## The biaxial strain in the (0001) plane that brings V2AlC (P6_3/mmc) to the wanted in-plane stress

I search for the biaxial strain in the (0001) plane that gives V2AlC (P6_3/mmc) an in-plane stress of -3.544 GPa, within 0.800 GPa. The runs use r2SCAN in VASP. Keep in mind that the setup allows -2, -1, +1 and +2 % and nothing else.

At -2 %, the first run comes out at -8.338 GPa. At this point the result is too low, and more stretching needs more tensile stress. That points to +1 %, and the run there gives 3.462 GPa.

A straight line through the last two results points to about -0.8 %. I run -1 %, the closest setting available, and it gives -3.899 GPa. It falls within the tolerance, which ends the search after three runs.